Adjusting strain along [001] under uniaxial stress to reach a set transverse strain for Pb2SeS (P2_1/m)

Calculations with MACE-MPA-0 in MACE are used to find the strain along [001] under uniaxial stress at which the transverse strain of Pb2SeS (P2_1/m) equals -0.66 % to within 0.08 %. Runs can only be made at the following settings: -2.4, -1.2, +1.2 and +2.4 %.

Starting at -2.4 %, the result is 0.87 %. The result so far is too high, and a crystal that is stretched in one direction usually shrinks across it. On that basis the search continues with -1.2 %, which returns 0.43 %.

The value moved toward the target without reaching it. A run further on, at +1.2 %, yields -0.43 %. By a linear estimate the target lies at about +1.8 %. The nearest setting, +2.4 %, is run next and gives -0.85 %. Outcome: no setting found. The results for the neighbouring settings +1.2 % and +2.4 % enclose the target, -0.66 %, but each lies outside the tolerance. Of the two, +2.4 % comes closest with -0.85 %, and interpolating linearly gives the target at roughly +1.9 %.